I sought the strain along [11-20] under uniaxial stress at which the uniaxial stress of Pb4Te3Se (R-3m) reaches -0.72 GPa within 0.10 GPa, using rev-vdW-DF2 calculations in CP2K. Calculations can be carried out only at the following settings: -3, -1.5, +1.5 and +3 %.

The initial calculation at +1.5 % resulted in 0.68 GPa. It is known that more stretching needs more tensile stress. As my value so far was too high, I moved to -1.5 %, where the calculation gave -0.70 GPa. This lies within the tolerance around the target of -0.72 GPa, so I ended the search after two runs.